Finding the biaxial strain in the (001) plane at which LaIrGe3 (I4mm) reaches a target density

We look for the biaxial strain in the (001) plane at which LaIrGe3 (I4mm) has a density of 8.903 g/cm³. A difference of 0.020 g/cm³ is allowed. The runs use PBEsol in CP2K. The available settings are -1, 0, +1 and +2 %. Runs at any other setting are not possible.

Our first calculation is at 0 %. It yields 9.010 g/cm³. From physics we know that stretching a crystal usually lowers its density. The current value is too high, so we move to +2 %. The result is 8.813 g/cm³. A linear estimate puts the target at about +1.1 %. We choose the nearest setting, +1 %. The run gives 8.910 g/cm³. This meets the target. The search is over after three runs.